The question was at which pressure the band gap of MgS (rock salt) reached 2.91 eV, within 0.02 eV. It was answered with PBE calculations in PySCF. The calculations used structures previously relaxed with PBEsol. Runs were available for 0, 5, 10 and 15 GPa, and only for these.

A first run was made at 0 GPa. It gave 2.69 eV.

Next came 5 GPa, which gave 2.81 eV. It was chosen because the first run, made at an extreme setting, had given a value that was too low, leaving settings on one side only.

A linear estimate from the last two runs put the target at about 9.2 GPa. The run was made at 10 GPa, the closest setting available, and gave 2.91 eV.

The result lay within the tolerance of the target, so no further runs were made.